# The band gap of crystals of space group Pm and the search for a wanted value

Among 11 crystals of space group Pm, the task is to identify a crystal whose band gap equals 1.36 eV within 0.09 eV. Each candidate in turn is calculated with vdW-DF-C09 in SIESTA.

For all candidates the mean atomic mass is available in advance, as shown below.

| candidate | mean atomic mass (u) |
|---|---|
| Pt4Te2Se3S3 | 114.05 |
| WAsI | 128.55 |
| GaIn3SbAs3 | 95.09 |
| GaIn3SbP3 | 78.61 |
| GaIn3SbN3 | 72.25 |
| SiGe5N8 | 35.95 |
| Zn2CdSnO4 | 53.23 |
| Ta3VO10 | 53.84 |
| Bi4Se3SCl4 | 103.89 |
| Si3Ge3N8 | 29.59 |
| Ge3Sn3N8 | 49.01 |

For crystals of space group Pm, it is known from earlier results that the mean atomic mass and the band gap mostly move in opposite directions: those with a higher mean atomic mass tend to have a smaller band gap. This served as a guide in choosing.

The search begins with GaIn3SbAs3, for which the calculation gives 0.00 eV. With the result too low, Ta3VO10 is chosen next for its lower mean atomic mass of 53.84 u. It gives 1.40 eV. With this result the search is complete: this crystal is the one that was looked for, and it took two runs to find it.